# Finding the pressure that gives AlGaO3 (Cm) the wanted minimum direct gap

We're searching for the pressure that gives AlGaO3 (Cm) a minimum direct gap of 5.8 eV, plus or minus 0.1 eV, by running PBE0@PBE in GPAW 26.7.0 at several settings. Just so it's clear, the relaxation of the structures was done earlier, with PBE. The set of possible runs is limited to 0, 5, 10 and 20 GPa.

The first run, at 0 GPa, gives 5.6 eV. So the opening run was at the edge of the range, and it gave too low a value. There is no room to go further out, which means every remaining candidate is on one side. We take 10 GPa next and get 6.0 eV. If we draw a straight line through the last two runs, it reaches the target at about 5.0 GPa. The nearest setting we can use is 5 GPa, and that gives 5.8 eV. That is within the tolerance, so the search ends here, after three runs.